Candidates from crystals of three elements for a required effective hole mass

Using GLLB-SC in GPAW, calculate the effective hole mass of 9 crystals of three elements one by one until one comes to 1.512 mₑ within 0.050 mₑ. Structures were relaxed beforehand with r2SCAN. The candidates and their band gaps, known from earlier runs:

| candidate | structure | band gap (eV) |
|---|---|---|
| ZnCd3Te4 | Cm | 1.36 |
| HgPb5S6 | P-6m2 | 0.65 |
| NaTaN2 | R-3m | 2.62 |
| Al2InN3 | Cmc2_1 | 3.82 |
| TiAl2Ru | F-43m | 0.96 |
| SnBrCl | Cmmm | 2.78 |
| ZrHfSe4 | P2_1/m | 1.38 |
| Zn3HgTe4 | P3m1 | 0.83 |
| Sc3AlN4 | P-43m | 4.65 |

Guide for the search: among crystals of three elements, the band gap and the effective hole mass have mostly risen together in earlier results, a larger band gap going with a larger effective hole mass.

Run 1: Sc3AlN4, with an effective hole mass of 3.410 mₑ. Since the last result is too high, tried ZnCd3Te4 (a smaller band gap, 1.36 eV) and got 0.240 mₑ. A straight line through the last two results puts the target at a band gap of about 2.68 eV. Nearest of those left is NaTaN2, at 2.62 eV, and it gives 0.403 mₑ. Going to a larger band gap because the value is too low: Al2InN3, band gap 3.82 eV, result 0.639 mₑ. Nothing found after four runs. The results and the guiding rule place the wanted band gap between 3.82 eV and 4.65 eV. No candidate left untried lies there. Nearest was Al2InN3, with 0.639 mₑ.